Selecting among crystals that contain bismuth by formation energy

Task: find which of 12 crystals that contain bismuth has a formation energy of -2.360 eV/atom, within 0.070 eV/atom. Formation energy is calculated one candidate at a time with PBE in VASP. The candidates and their mean nearest-neighbour distances, from earlier calculations:

```
candidate	structure	mean nearest-neighbour distance (Å)
Ta4AgBiO12	P-1	1.911
Ti4Al2BiSb	Pmm2	2.854
Pb2Bi2O5	P2_1/c	2.198
InFeBi2O6	R3	2.107
Cu2SnBi	P-6m2	2.656
TaBi2SbO8	Immm	2.052
YPb2BiO6	Fm-3m	2.293
Zn4Bi2S	P4/mmm	2.789
In4BiSbP2	Pmm2	2.719
GeBi2Te3S	Imm2	2.784
Y2GaBBi4	P3m1	2.750
GaIr2Bi	P-6m2	2.645
```

For crystals that contain bismuth, earlier results link a larger mean nearest-neighbour distance to a higher formation energy in most cases. This trend guides which candidate comes next.

Zn4Bi2S is calculated first and gives 0.213 eV/atom. Ta4AgBiO12 follows, chosen for its smaller mean nearest-neighbour distance of 1.911 Å. Result: -2.323 eV/atom. The target is met within the tolerance, and this crystal ends the search.